The aim is to find the share of Te replaced by Se at which the volume per atom of Bi2Sb2Te3S3 (Cm) reaches 26.0 Å³, to within 0.2 Å³. This is answered with PBE+D3(BJ) calculations in VASP 6.6.1. The available runs are restricted to 0, 33.3, 66.7 and 100 %.

A first calculation at 100 % returns 25.4 Å³. The first run was made at one end of the range of settings, and its value came out too low. Only settings on one side of it therefore remain, so 66.7 % was run next, giving 26.3 Å³. Linear interpolation between the results for 66.7 % and 100 % reaches the target of 26.0 Å³ at about 78 %, which is not an available setting. Neither neighbour lies within tolerance, and the nearer result is that of 66.7 %, at 26.3 Å³.